# Adjustment of biaxial strain in the (0001) plane for a prescribed density of AlN (wurtzite)

At which biaxial strain in the (0001) plane does the density of AlN (wurtzite) reach 3.220 g/cm³, within 0.008 g/cm³? This is determined by calculations with r2SCAN in the unnamed code. No settings other than 0, +1.2, +2.4 and +3.6 % were considered in the calculations.

First, a run at +2.4 % is performed, giving 3.164 g/cm³. The next run used 0 %, which gave 3.271 g/cm³. This setting was chosen on the side indicated by physics, since stretching a crystal usually lowers its density and the preceding value was too low. The target is estimated at about +1.1 % by a straight line through the two latest runs. The nearest setting that can be used is +1.2 %, and it gives 3.216 g/cm³. The deviation from the target is within the tolerance. The search was therefore closed.

In the table below, the runs described above are given in chronological order.

```
strain (%)  density (g/cm³)
2.4                   3.164
0                     3.271
1.2                   3.216
```